**Finding the strain along [0001] under uniaxial stress that gives Mg14AgSb (P-6m2) the wanted volume per atom**

The goal is to find the strain along [0001] under uniaxial stress at which the volume per atom for Mg14AgSb (P-6m2) comes to 22.00 Å³, within 0.03 Å³. I ran PBEsol calculations in VASP at several settings. For reference, the setup only allows runs at -2, -1, 0, +1 and +2 %.

I started at 0 % and got 21.74 Å³. The current value is too low, and stretching a crystal usually gives it more volume. That makes +2 % the sensible next step. It gave 22.00 Å³. Good enough, as it's inside the tolerance, and the search ends there.